Which of 10 crystals of two elements has a minimum direct gap of 1.880 eV, to within 0.200 eV? Each candidate is calculated in turn with LDA in GPAW with local orbitals. Structural relaxation was carried out separately, with PBE, before these values were calculated.

Known values of mean atomic mass for the candidates are as follows.

```json
[
  {"candidate": "FeS2", "structure": "Pnnm", "mean atomic mass (u)": 39.99},
  {"candidate": "MgTe", "structure": "wurtzite", "mean atomic mass (u)": 75.95},
  {"candidate": "TlI", "structure": "rock salt", "mean atomic mass (u)": 165.64},
  {"candidate": "SiO2", "structure": "Pna2_1", "mean atomic mass (u)": 20.03},
  {"candidate": "CdTe", "structure": "zinc blende", "mean atomic mass (u)": 120.00},
  {"candidate": "Nb2O5", "structure": "Pbam", "mean atomic mass (u)": 37.97},
  {"candidate": "SiO2", "structure": "P4_32_12", "mean atomic mass (u)": 20.03},
  {"candidate": "GeO2", "structure": "P3_121", "mean atomic mass (u)": 34.88},
  {"candidate": "Nb2O5", "structure": "Cmmm", "mean atomic mass (u)": 37.97},
  {"candidate": "HfO2", "structure": "P4_2/nmc", "mean atomic mass (u)": 70.16}
]
```

In earlier results for crystals of two elements, those with a higher mean atomic mass have mostly had a smaller minimum direct gap. This trend, which holds for crystals of two elements, is used to guide the choice.

1. First, CdTe is calculated: 0.367 eV.
2. The value is below the target. The next candidate has a lower mean atomic mass: MgTe, at 75.95 u, which gives 2.030 eV.

That matches the target of 1.880 eV, and the search stops after two runs.